### LiPtSi (half-Heusler): adjusting biaxial strain in the (001) plane to reach a target maximum zone-centre phonon frequency without LO shift

We look for the biaxial strain in the (001) plane that brings the maximum zone-centre phonon frequency without LO shift of LiPtSi (half-Heusler) to 438.1 cm⁻¹, within 2.0 cm⁻¹, calculating each setting with MACE-MPA-0 in MACE. We can only run the calculations at 0, +1, +2 and +3 %.

The search opens with a run at +3 %, which gives 450.3 cm⁻¹. The value from the first run, made at the extreme setting, is too high. With only one direction left, we take +2 % next. The result is 441.4 cm⁻¹. This moved in the right direction, though not far enough. The next run is further on, at +1 %, and gives 432.6 cm⁻¹. The target of 438.1 cm⁻¹ lies between the results for +1 % and +2 %, which are neighbouring settings, but neither result is within the tolerance. The closest is +2 %, with 441.4 cm⁻¹. A straight line between the two results reaches the target at about +1.6 %.